Tuning the mean nearest-neighbour distance of WS2 (single layer) by share of W replaced by Ta

The aim is to find the share of W replaced by Ta at which WS2 (single layer) has a mean nearest-neighbour distance of 2.419 Å to within 0.003 Å. Each run is an r2SCAN calculation in GPAW. The accessible settings are limited to 0, 33.3, 66.7 and 100 %.

We start at 100 % and obtain 2.474 Å. Since the first run, at the extreme setting, came out too high, the search can only move in one direction. 66.7 % comes next and gives 2.432 Å. The direction is right, so the search continues further, to 0 %, and obtains 2.409 Å. A straight line through the last two runs reaches the target at about 29 %. The nearest available setting is 33.3 %, which gives 2.419 Å. The tolerance is met, and the search concludes.